Which of 12 crystals of space group Pm has a mean nearest-neighbour distance of 2.00 Å, within 0.03 Å? The mean nearest-neighbour distance was calculated with r2SCAN in VASP, one candidate at a time.

The candidates are listed below together with their mean atomic mass, which was already available.

```
candidate      mean atomic mass (u)
Sn2Te2SeS                       101
Si5C7                            19
Nb2CN                            53
GaInB2N4                         33
NiPt3Si2Ge2                     106
Nb3Ir3Si2GeSn                   110
HfTiMoN3                         61
MgZn2HgS4                        60
ZrHfSi2O8                        38
WMoSbAsP2                        90
Al7Co4NiPt2                      62
TaVO5                            45
```

Earlier data on crystals of space group Pm point the way here. Those with a higher mean atomic mass mostly show a larger mean nearest-neighbour distance. The first candidate is GaInB2N4, whose mean nearest-neighbour distance comes out at 1.62 Å. The result lies below the target. We therefore moved to a higher mean atomic mass and tried Al7Co4NiPt2 (62 u), which gives 2.48 Å. The last two results, joined by a straight line, suggest a mean atomic mass of about 46 u. The nearest candidate still available is TaVO5 at 45 u. It gives 1.82 Å. A straight line through the last two results puts the target at a mean atomic mass of about 50 u. Of the crystals left, Nb2CN comes nearest (53 u), and it gives 2.18 Å. No match found. The guiding rule and the data gathered point to a mean atomic mass from 45 u to 53 u, and none of the remaining candidates has one in that interval. Closest so far: TaVO5, with 1.82 Å.